At which biaxial strain in the (100) plane does the mean nearest-neighbour distance of Ga (Cmce) come to 2.5438 Å, to within 0.0020 Å? This question is addressed through SevenNet-l3i5 calculations carried out in SevenNet. Runs are possible at 0, +1.2, +2.4 and +3.6 % and at no other settings.

The initial run was made at 0 % and produced 2.5261 Å. It is established that stretching a crystal usually moves its atoms apart. Given that the value so far is too low, the next setting to examine is +2.4 %, and its result is 2.5486 Å. Since the target falls between the values obtained at 0 % and +2.4 %, an intermediate setting, +1.2 %, was chosen next. The result was 2.5379 Å. No setting meets the tolerance. The neighbouring settings +1.2 % and +2.4 % give results on either side of the target of 2.5438 Å, but neither lies close enough to it. The closer of the two is +2.4 %, at 2.5486 Å. Linear interpolation between the two results places the target at approximately +1.9 %.